**Searching among crystals of space group Pm-3n for a chosen maximum zone-centre phonon frequency without LO shift**

Out of 11 crystals of space group Pm-3n, one is sought whose maximum zone-centre phonon frequency without LO shift equals 300 cm⁻¹ within 4 cm⁻¹. The maximum zone-centre phonon frequency without LO shift is computed candidate by candidate with PET-OMat-S in UPET.

The mean nearest-neighbour distance of every candidate is known from earlier calculations. The following table collects these values.

```json
[
  {"candidate": "OsMo3", "mean nearest-neighbour distance (Å)": 2.57},
  {"candidate": "Nb3Pt", "mean nearest-neighbour distance (Å)": 2.68},
  {"candidate": "MoGe3", "mean nearest-neighbour distance (Å)": 2.60},
  {"candidate": "Nb3Au", "mean nearest-neighbour distance (Å)": 2.70},
  {"candidate": "Mn3Ga", "mean nearest-neighbour distance (Å)": 2.33},
  {"candidate": "AlMo3", "mean nearest-neighbour distance (Å)": 2.55},
  {"candidate": "V3Au", "mean nearest-neighbour distance (Å)": 2.51},
  {"candidate": "Ta3Au", "mean nearest-neighbour distance (Å)": 2.69},
  {"candidate": "Zr3Al", "mean nearest-neighbour distance (Å)": 2.85},
  {"candidate": "Ta3Al", "mean nearest-neighbour distance (Å)": 2.68},
  {"candidate": "Mo3Si", "mean nearest-neighbour distance (Å)": 2.52}
]
```

In crystals of space group Pm-3n, the maximum zone-centre phonon frequency without LO shift and the mean nearest-neighbour distance have mostly varied in opposite directions in earlier results. The search relies on this tendency when choosing candidates.

First, OsMo3 is examined. Its maximum zone-centre phonon frequency without LO shift is 273 cm⁻¹. The value falls short of the target, so the search moves to a smaller mean nearest-neighbour distance. The next candidate, V3Au, has 2.51 Å. It yields 271 cm⁻¹. With V3Au, the value moved away from the target instead of toward it. The mean nearest-neighbour distance does not account for everything. The search is continued. Since the result is too low, a candidate with a smaller mean nearest-neighbour distance is chosen. Mn3Ga has a mean nearest-neighbour distance of 2.33 Å and gives 302 cm⁻¹. This crystal is therefore the one sought, and the search ends.